Finding the biaxial strain in the (001) plane at which GeBiSbTe4 (P2) reaches a chosen strain normal to the plane

The task is to find the biaxial strain in the (001) plane at which GeBiSbTe4 (P2) has a strain normal to the plane of -2.416 %, to within 0.300 %, using calculations with SevenNet-l3i5 in SevenNet. Keep in mind that runs are available only at -2.4, -1.2, +1.2 and +2.4 %, so the answer has to be one of these values.

We begin with a run at -2.4 %, which gives 2.623 %. Our current result is too high, and we know that a crystal that is stretched in a plane usually gets thinner across it. This tells us which side of the range to search, and the next run, with -1.2 %, gives 1.293 %. The linear estimate based on the last two runs is about +2.1 %. Since +2.4 % is the nearest setting we have, we run there and find -2.540 %. This lies within the tolerance of the target, so the search ends here.